One at a time, 14 crystals of space group P4/nbm are calculated with PBEsol in VASP 6.6.1 until one has a band gap of 3.328 eV, within 0.200 eV. The table lists the volume per atom of each candidate from earlier calculations.

| candidate | volume per atom (Å³) |
|---|---|
| ZrHfSe4 | 23.120 |
| PtSn4 | 23.453 |
| AuBi4 | 28.630 |
| HfSiO4 | 9.484 |
| Cd4Pt | 20.871 |
| MnFeB | 8.523 |
| YNbO4 | 11.913 |
| PtBi4 | 27.619 |
| YTaO4 | 11.913 |
| HfTiO4 | 10.225 |
| SrHf2PbO6 | 13.544 |
| LaAl6 | 20.218 |
| Na2SrV4O12 | 14.635 |
| HfSnO4 | 11.026 |

For crystals of space group P4/nbm, earlier results link a larger volume per atom to lower values of band gap in most cases, which guides the choice of candidate.

First comes HfSiO4, which gives 4.000 eV. This is more than the target, which points toward a larger volume per atom. YNbO4, with 11.913 Å³, gives 3.607 eV. A linear estimate from the last two results points to a volume per atom of about 13.637 Å³. The nearest remaining candidate is SrHf2PbO6, at 13.544 Å³, which gives 3.248 eV. That meets the target of 3.328 eV, and the search stops after three runs.